### Tuning the volume per atom of TiSiO4 (P2) by strain along [010] under uniaxial stress

Calculations with PBEsol, performed in VASP, are used to determine the strain along [010] under uniaxial stress at which the volume per atom of TiSiO4 (P2) equals 16.050 Å³ to within 0.020 Å³. Calculations are available only at the following settings: -1.6, -0.8, 0, +0.8 and +1.6 %.

The search begins at 0 %, where the result is 15.943 Å³.

So far the value is too low. It is known that stretching a crystal usually gives it more volume. The search therefore moves to +1.6 %, and the result is 16.142 Å³.

A linear estimate from the last two runs places the target near +0.86 %. The closest setting available is +0.8 %, which yields 16.045 Å³.

This is within the tolerance around the target, and no further runs are needed. The search required three runs in total.